**Searching among films with (001) faces for a given ionisation energy**

The task: find which of 12 films with (001) faces reaches an ionisation energy of 5.839 eV, within 0.100 eV, calculating one candidate at a time with r2SCAN in GPAW. These calculations use structures previously relaxed with PBE. The band gap of the candidates, taken from earlier calculations, is listed below.

```
candidate         crystal structure                     film  band gap (eV)
Ge(001)                     diamond         14.4 Å, H-capped           0.87
MgZnS2(001)                       –  10 Å, Zn at the surface           0.75
Mg3Si3Se2O7(001)                  –   7 Å, Se at the surface           1.46
SiO2(001)                    rutile                    8.1 Å           3.30
Rb5H4Cl(001)                 I4/mmm                   12.4 Å           3.22
BiS2(001)                      C2/m                   22.0 Å           1.43
KF(001)                   rock salt                    8.1 Å           5.94
ScN(001)                  rock salt                    4.5 Å           0.91
GeO2(001)                  P4_12_12                   11.0 Å           2.56
AgBr(001)                 rock salt                   11.7 Å           1.49
SnSe(001)                 rock salt                   12.0 Å           0.71
HfCdO3(001)                    C2/m                   21.2 Å           3.02
```

In earlier results for films with (001) faces, band gap and ionisation energy mostly rise together, a larger band gap coming with a higher ionisation energy. The next candidate is chosen accordingly.

Calculated first, HfCdO3(001) gives 6.403 eV. This is more than the target, which points toward a smaller band gap. GeO2(001), with 2.56 eV, gives 8.501 eV. The step to GeO2(001) went away from the target despite the rule of thumb. Since the band gap is not all that counts, the search goes on. Since the value is too high, the next choice is SnSe(001), with a smaller band gap of 0.71 eV. The result is 4.282 eV. Through the last two results, a straight line meets the target near a band gap of 1.39 eV. BiS2(001), with 1.43 eV, is closest of those left and gives 5.256 eV. A straight line through the last two results puts the target at a band gap of about 1.86 eV. Of the crystals left, AgBr(001) comes nearest (1.49 eV), and it gives 5.784 eV. The search therefore ends here with the crystal sought.